At which biaxial strain in the (010) plane does the density of states near the Fermi level of W2MoN3 (Amm2) reach 0.561 states/eV per atom, within 0.005 states/eV per atom? We answer this with BLYP calculations in SIESTA. Only a fixed set of settings can be used. These are -3, -1.5, 0, +1.5 and +3 %.

We start at 0 %. The result is 0.576 states/eV per atom. We are above the target. To find the direction, we also run at +3 %. This gives 0.635 states/eV per atom.

The result moved further from the target. A run on the other side, at -3 %, gives 0.540 states/eV per atom. A linear estimate puts the target at about -1.7 %. We choose the nearest setting, -1.5 %. The run gives 0.550 states/eV per atom. No setting meets the target. The target of 0.561 states/eV per atom lies between the results for -1.5 % and 0 %, which are neighbours. Neither result is within the tolerance. The closest is -1.5 %, with 0.550 states/eV per atom. A straight line between the two results reaches 0.561 states/eV per atom at about -0.9 %.